Goal: find the share of Br replaced by I at which Cs2AgBiBr6 (Fm-3m) has a mean nearest-neighbour distance of 3.1992 Å (±0.0100 Å). All runs used PBEsol in VASP 6.6.1. Runs are only available at 0, 16.7, 66.7, 83.3 and 100 %.

A first run at 16.7 % gives 3.0206 Å. That falls short, and the direction isn't clear from one run. At 83.3 % I get 3.1308 Å. Correct direction, too small a step. Next run at 100 %: 3.1935 Å. This is within the tolerance, and the search is done.